### Looking among crystals of space group R3m that contain selenium for one with the wanted elastic constant C33

The task is to pick out, from 12 crystals of space group R3m that contain selenium, a crystal whose elastic constant C33 is 84.6 GPa within 2.0 GPa. Each candidate is calculated in turn with Stillinger-Weber, using LAMMPS. Earlier calculations give the mean nearest-neighbour distance for every candidate, as follows:

```
candidate,mean nearest-neighbour distance (Å)
Zn4HgSeS4,2.3753
Zn5TeSeS3,2.3983
Zn3CdSe3S,2.4307
Zn8Hg2Te4SeS5,2.4615
Cd6Hg2Te6SeS,2.6788
Cd5TeSeS3,2.5642
Hg5TeSeS3,2.5761
ZnCd4Te3Se2,2.6418
Cd4HgSe2S3,2.5467
Cd4HgTe4Se,2.7425
ZnHg6Te6Se,2.7318
Cd2Hg6Te6SeS,2.6757
```

In earlier results for crystals of space group R3m that contain selenium, the ones with a larger mean nearest-neighbour distance were mostly the ones whose elastic constant C33 was lower, and that guided the order of the search.

1. The first calculation, for Zn3CdSe3S, gave 120.1 GPa.
2. Since the result is above the target, I moved to a larger mean nearest-neighbour distance and took ZnCd4Te3Se2 (2.6418 Å), which gave 88.6 GPa.
3. From the two latest results, a straight line suggests a mean nearest-neighbour distance of roughly 2.6686 Å. Among the remaining candidates, Cd2Hg6Te6SeS is closest with 2.6757 Å. Its result was 72.8 GPa.

After three runs, the search has come up empty. Going by the results so far and the rule we used to steer it, the crystal we want should have a mean nearest-neighbour distance between 2.6418 Å and 2.6757 Å, but none of the remaining candidates falls in that range. The closest we got was ZnCd4Te3Se2, at 88.6 GPa.